## Crystals of space group I4mm: locating a target formation energy

Calculations with PBE in GPAW, done one candidate at a time, are used to find which of 13 crystals of space group I4mm has a formation energy of -0.6011 eV/atom within 0.0900 eV/atom. The table lists the mean nearest-neighbour distance for each candidate, known from earlier calculations.

```
candidate,mean nearest-neighbour distance (Å)
VCoCu,2.4753
KNaNiF4,2.1350
FeCoPd,2.4975
ZrTiGe2O6,1.9562
Hf2NbC2N,2.2636
SrCeCuO4,2.0767
VMoSe5,2.3445
SrAuSi3,2.6932
BaCdPbO4,2.1834
TiTaNbSi3,2.5504
LaIrGe3,2.6087
WSnO5,1.8655
CrWN2,2.0243
```

For crystals of space group I4mm, earlier results show that the formation energy is mostly higher where the mean nearest-neighbour distance is larger. This rule guides which candidate comes next.

1. The first candidate is KNaNiF4, with a formation energy of -2.2881 eV/atom.
2. Since the result falls short of the target, LaIrGe3 follows, its mean nearest-neighbour distance being larger at 2.6087 Å. The result is -0.7225 eV/atom.
3. The last two points, taken on a straight line, suggest a mean nearest-neighbour distance of about 2.6454 Å. The best remaining match is SrAuSi3, with 2.6932 Å, and its result is -0.3608 eV/atom.

For a target of -0.6011 eV/atom, the results and the search rule narrow the mean nearest-neighbour distance to the range from 2.6087 Å to 2.6932 Å. No remaining candidate lies in that range. The nearest value found belongs to LaIrGe3: -0.7225 eV/atom.